At which biaxial strain in the (110) plane the volume per atom of LaAlO3 (cubic perovskite) reaches 10.747 Å³, within 0.050 Å³, is determined below by a series of PBEsol calculations in VASP. The available runs are restricted to the settings -3, -1.5, 0, +1.5 and +3 %.

The initial run is made at +1.5 % and gives 10.964 Å³. It is known that stretching a crystal usually gives it more volume. With the present value too high, the appropriate next setting is -1.5 %, and it gives 10.494 Å³.

From the last two runs, a linear estimate puts the target at approximately +0.1 %. The next run is therefore at 0 %, the nearest setting available, and gives 10.726 Å³. The result agrees with the target of 10.747 Å³ within the tolerance, so no further run is needed.